The task is to find the biaxial strain in the (010) plane for which the minimum direct gap of SiO2 (C2/c) equals 5.666 eV, allowing 0.009 eV. Runs are done with AM05 in VASP. Calculations are limited to the settings -1.6, -0.8, 0, +0.8 and +1.6 %.

At 0 % the result is 5.763 eV. The value is too high, but a single run gives no direction. Tried +1.6 % next and got 5.664 eV. This is close enough to 5.666 eV, so the search ends here, after two runs.